### Setting the density of states near the Fermi level of VS2 (single layer) by strain along the line at right angles to a shortest lattice vector under uniaxial stress

Which strain along the line at right angles to a shortest lattice vector under uniaxial stress gives VS2 (single layer) a density of states near the Fermi level of 0.771 states/eV per atom? A deviation of up to 0.007 states/eV per atom is accepted. The density of states near the Fermi level is calculated with LDA in CP2K. PBEsol was used for the relaxation that preceded these calculations. Calculations can be done for -3, -1.5, 0, +1.5 and +3 % and for no other setting.

The first setting tried is 0 %. It yields 0.749 states/eV per atom. The value is too low. One run cannot tell the direction. We try +3 % next and get 0.661 states/eV per atom. The last step went the wrong way. So we try -1.5 %, on the other side, and get 0.776 states/eV per atom. The target is 0.771 states/eV per atom, and this result lies within the tolerance. We stop here. For exactly 0.771 states/eV per atom, interpolation suggests about -1.22 %.